Using PBE in VASP 6.6.1, I searched for the biaxial strain in the (001) plane that brings the minimum direct gap of Ca3WO6 (P2_1/c) to 3.316 eV, within 0.008 eV. The available settings are -0.8, 0, +0.8 and +1.6 %. No runs are possible between or beyond these values.

My first run was at 0 %. It gave 3.373 eV. The result lies above the target, but one run says nothing about the direction, so I added a run at +0.8 %. That gave 3.321 eV. So +0.8 % is the setting I was looking for: it gives 3.321 eV. The search ended after two runs.